Searching crystals that contain aluminium for a target effective electron mass

To find which of 14 crystals that contain aluminium reaches an effective electron mass of 0.78 mₑ within 0.02 mₑ, the candidates are calculated in turn with PBEsol in SIESTA. Before these calculations, the structures had been relaxed with a different method, PBE. The following table gives the band gap of the candidates, as obtained in earlier calculations.

```
candidate,structure,band gap (eV)
ScAlGa2N4,Pm,2.590
ScAl2InO6,R3,3.322
Al3InP4,Cm,1.578
La3ScAl2O9,P4/mmm,2.895
Al3Ga4InN8,Cm,1.774
AlGa2InP4,Cm,1.175
Al2Ga3SbAs4,Imm2,0.402
LaYAl2O6,Imm2,4.095
Zn2Al2CdO6,R3m,0.750
AlInCdO4,R3m,0.848
Y3Al3In2N8,Pm,0.918
Al2Ga4As3P3,Cm,1.010
Al5GaN6,R3,3.665
ScAlGaInO6,Cm,2.588
```

Previous results for crystals that contain aluminium point to a common trend, in which candidates with a larger band gap mostly have a larger effective electron mass. This trend is used to pick the next candidate.

The first crystal to be calculated is AlInCdO4, and the result is 0.20 mₑ. To bring the value up, the next candidate should have a larger band gap. The choice is LaYAl2O6, at 4.095 eV, which gives 0.79 mₑ. That meets the target of 0.78 mₑ within the tolerance, and the search stops after two runs.